Searching crystals of three elements for a chosen Debye temperature

The question here is which of 9 crystals of three elements has a Debye temperature of 371 K, within 10 K. The Debye temperature is calculated one candidate at a time with PET-MAD-S 1.6 in UPET.

Earlier calculations give the mean nearest-neighbour distance for every candidate, as shown in the following table.

| candidate | structure | mean nearest-neighbour distance (Å) |
|---|---|---|
| WSiGe | Cmme | 2.6136 |
| Zn4TeSe3 | Pmm2 | 2.4804 |
| CaPbF4 | R-3m | 2.4023 |
| WMoO6 | P4/nmm | 1.8014 |
| CdPd2Pt | C2/m | 2.7801 |
| ZrAlAu | Imma | 2.7908 |
| Hf3Ti2N5 | C2/m | 2.1775 |
| Ti2AlCu | Pmmm | 2.6757 |
| SrCaPt10 | P6/mmm | 2.7527 |

Among crystals of three elements, the Debye temperature has mostly been found to decrease as the mean nearest-neighbour distance becomes larger in earlier results, so this helped decide which candidate to try next.

For the first candidate, CdPd2Pt, the calculated Debye temperature is 242 K. Since the result is below the target, a crystal with a smaller mean nearest-neighbour distance is chosen next. This is CaPbF4, whose mean nearest-neighbour distance is 2.4023 Å, and it gives 302 K. The result lies below the target, so Hf3Ti2N5 is tried next, as its mean nearest-neighbour distance is smaller (2.1775 Å). It gives 538 K. Taking the results so far together with the rule that guided the search, the crystal we were looking for should have a mean nearest-neighbour distance between 2.1775 Å and 2.4023 Å. None of the remaining candidates falls in that range, so the search ends here without a match. The closest result was that of CaPbF4, at 302 K.